Locating the biaxial strain in the (110) plane at which Ca2Ni2O5 (P4/mmm) attains a target mean nearest-neighbour distance

We determine the biaxial strain in the (110) plane at which the mean nearest-neighbour distance of Ca2Ni2O5 (P4/mmm) reaches 2.010 Å within 0.001 Å, using PBEsol calculations in the unnamed code. Calculations are available only at the following settings: 0, +1.2, +2.4 and +3.6 %.

The first run, at 0 %, gives 1.993 Å. It is known that stretching a crystal usually moves its atoms apart. As the value so far is too low, the search moves to +2.4 %, which gives 2.004 Å. The linear estimate is +3.7 %. The nearest setting, +3.6 %, is calculated next and gives 2.010 Å. The target of 2.010 Å is thus reached within tolerance after three runs.